Which of 9 crystals of three elements has a band gap of 3.3 eV, within 0.1 eV? Calculations with MS2 in GPAW, one candidate at a time, can find out. Structural relaxation was done beforehand, with r2SCAN. Already on hand for all candidates is the mean atomic mass, given below.

```
candidate,structure,mean atomic mass (u)
RbMgF3,cubic perovskite,33.4
AlGa2P3,Cc,43.2
TaReW,Amm2,183.7
TaCo6Mo,P-6m2,78.8
Al2SbAs,P4/mmm,62.7
Y3InP4,Pm-3m,63.2
Na3YBr6,Fm-3m,63.7
La2Ti2O7,Fd-3m,44.1
InAgSe2,I-42d,95.2
```

Previous results offer a hint for crystals of three elements: where the mean atomic mass is higher, the band gap is mostly smaller.

1. The first candidate is TaCo6Mo, and its band gap comes out as 0.0 eV.
2. Below the target, then. Next in line is RbMgF3, chosen for its lower mean atomic mass of 33.4 u, and it gives 7.9 eV.
3. By a linear estimate from the last two results, the target lies near a mean atomic mass of 59.8 u. The closest remaining candidate is Al2SbAs, at 62.7 u, which yields 0.0 eV.
4. Joining the last two results with a straight line points to a mean atomic mass of roughly 50.5 u. That makes La2Ti2O7, with 44.1 u, the next choice. It returns 3.3 eV.

That matches the target of 3.3 eV, so this crystal is the one sought.